Finding the pressure for a target mean nearest-neighbour distance in ZnSnO2 (P4mm)

The workflow varies the pressure for ZnSnO2 (P4mm). It stops when the calculated mean nearest-neighbour distance is within 0.0008 Å of 2.0754 Å. All runs use rVV10 in the unnamed plane-wave code. Runs are possible only at the following settings: 0, 1.5, 3, 4.5 and 6 GPa.

The starting setting is 4.5 GPa. The calculated value there is 2.0784 Å. The value so far is too high. Since pressure usually brings the atoms closer together, the next setting is taken from the side this points to. That setting is 6 GPa. It gives 2.0749 Å. The result matches the target of 2.0754 Å within the tolerance. No further runs are needed.